Locating the pressure at which GaS (R-3m) attains a given mean nearest-neighbour distance

To establish the pressure that gives GaS (R-3m) a mean nearest-neighbour distance of 2.3340 Å (tolerance 0.0010 Å), a series of MACE-MPA-0+D3(BJ) calculations was performed with MACE. Runs are available at 0, 1, 2 and 4 GPa and at no other settings.

We began at 4 GPa, which yielded 2.3141 Å. It is known that pressure usually brings the atoms closer together. With the current value too low, the search moved to 1 GPa, where the result was 2.3335 Å. With this value inside the tolerance, the search was concluded.